My question here is simple: what strain along [100] under uniaxial stress brings the density of VW3S8 (Pmm2) to 6.99 g/cm³, give or take 0.01 g/cm³? To find out, I ran PBE+D3(BJ) calculations in VASP. Only the following settings could be computed: -1.6, -0.8, 0, +0.8 and +1.6 %.

I started at 0 % and got 6.95 g/cm³.

So far the value was too low. It is well established that stretching a crystal usually lowers its density, so the next setting to try was -1.6 %, and it gave 7.03 g/cm³.

By a straight line through the last two points, the target should lie around -0.80 %. At -0.8 %, the nearest setting, the result is 6.99 g/cm³.

That is close enough to the target of 6.99 g/cm³, so the search ends after three runs.